**Finding the biaxial strain in the (0001) plane that gives WMoTeS3 (P3m1) the wanted band gap**

Question for this entry: at which biaxial strain in the (0001) plane does the band gap of WMoTeS3 (P3m1) come to 0.388 eV (within 0.020 eV)? I answer it with LDA runs in GPAW. My runs have to be done at one of 0, +1, +2 and +3 %.

Run 1 at 0 %: 0.452 eV. My starting point was already at the end of the range, and the result there was too high. That leaves only one direction to go, so the next run was +1 %, which gave 0.346 eV. I found no setting that works. Between the adjacent settings 0 % and +1 % the result passes through 0.388 eV, but neither run is within tolerance. The nearer one is +1 % at 0.346 eV. Drawing a straight line between the two results, I would expect the target at roughly +0.6 %.